The question is at which biaxial strain in the (111) plane the band gap of MgO (rock salt) reaches 6.621 eV, within 0.040 eV. Calculations with G0W0@PBE in ABINIT 10.8.3 answer it. These calculations start from structures relaxed with PBEsol. Only the settings -1, 0, +1 and +2 % are available for runs.

The first run, at 0 %, gives 7.182 eV. The value is too high. One run gives no direction. The second run, at +2 %, yields 6.638 eV. The result matches the target of 6.621 eV within the tolerance. The search stops after two runs.